At which share of Ir replaced by Rh does the transverse speed of sound of Ir (fcc) come to 3.56 km/s, within 0.02 km/s? Calculations with PBEsol in Quantum ESPRESSO are used to answer this. Runs are possible at 0, 25, 50, 75 and 100 % only, so the answer has to be one of these settings.

At 100 %, the first run yields 3.77 km/s. Starting at the edge of the range produced a result that was too high. The search therefore continues on the one remaining side with 50 %, for which the calculation gives 3.43 km/s. Drawing a straight line through the last two results puts the target at about 69 %. Of the available settings, 75 % is nearest, and it gives 3.55 km/s. That result lies close enough to 3.56 km/s, so no further run is needed.